# Share of Zn replaced by Mg needed for a given density in Zn2CdO3 (R3)

Calculations with MACE-MPA-0, run in MACE, were used to find the share of Zn replaced by Mg that brings the density of Zn2CdO3 (R3) to 5.801 g/cm³, allowing a deviation of 0.080 g/cm³. Calculations for this entry are available only at 0, 25, 50, 75 and 100 %.

The search begins at 50 %, where the result is 5.034 g/cm³. That falls short of the target, but one run alone does not reveal the direction to take. A second run at 0 % yields 5.835 g/cm³. This result lies within the tolerance, and the search ends.